The band gap of MnSbS3 (R-3) depends on the biaxial strain in the (0001) plane. Target: 0.465 eV, tolerance 0.010 eV. Each run is an HSE06 calculation in the unnamed code. The input structures had already been relaxed using rVV10. We can run at -2.4, -1.6, -0.8 and 0 % and at no other setting.

First run, at -2.4 %: 0.543 eV. Too high on the first run, which used an end setting. The remaining settings all lie on one side. Next: -0.8 %. Result: 0.428 eV.

The last two points, joined by a straight line, hit the target near -1.31 %. Next run: -1.6 %. Result: 0.491 eV. No available setting hits the target. 0.465 eV lies between the results of the adjacent settings -1.6 % and -0.8 %, and both are outside the tolerance. The nearer one is -1.6 %, at 0.491 eV. A linear estimate places the target at about -1.27 %.

For reference, each run is listed below in sequence.

```
strain (%)  band gap (eV)
-2.4                0.543
-0.8                0.428
-1.6                0.491
```